The task is to find the biaxial strain in the (0001) plane at which the volume per atom of Co2NiSiGe (P-6m2) reaches 11.931 Å³, within 0.050 Å³. This is determined by calculations with PBE in VASP 6.6.1. Runs are limited to -3, -1.5, 0, +1.5 and +3 %.

Run 1 at 0 % gives 12.393 Å³.

Stretching a crystal usually gives it more volume, and the value so far is too high. The next run accordingly uses -3 % and yields 11.912 Å³.

This is within the tolerance, and the search ends.